Which of 10 crystals that contain zirconium has a maximum atomic spin moment of 2.57 μB, within 0.09 μB? The maximum atomic spin moment is calculated for one candidate at a time with PBEsol in CP2K. Earlier calculations provide the density of states near the Fermi level for every candidate, as shown in the following table.

| candidate | structure | DOS within 0.2 eV of the Fermi level (states/eV per atom) |
|---|---|---|
| ZrTi2CrC4 | C2/m | 0.4 |
| ZrHfVSe6 | P3m1 | 0.5 |
| ZrRuPb2O6 | R3m | 0.3 |
| ZrNi5 | F-43m | 1.1 |
| ZrTiCoSi2 | I-4m2 | 0.9 |
| Zr3Co3SiGe2 | P-6 | 0.7 |
| ZrHf2Cr2N5 | R3m | 0.3 |
| CaZrMn4Si4 | C2/m | 0.6 |
| SrZrFe4Ge4 | C2/m | 0.6 |
| ZrCrN2 | P4/mmm | 0.4 |

In earlier results for crystals that contain zirconium, the maximum atomic spin moment mostly falls as the density of states near the Fermi level rises, so that a higher density of states near the Fermi level goes with a smaller maximum atomic spin moment. The candidates are chosen accordingly. For the first candidate, Zr3Co3SiGe2, the calculation gives 0.36 μB. The last result falls short of the target, so ZrHf2Cr2N5 is calculated next, with a lower density of states near the Fermi level of 0.3 states/eV per atom. It gives 2.60 μB. The search is complete after two runs, because this crystal matches the target within the tolerance.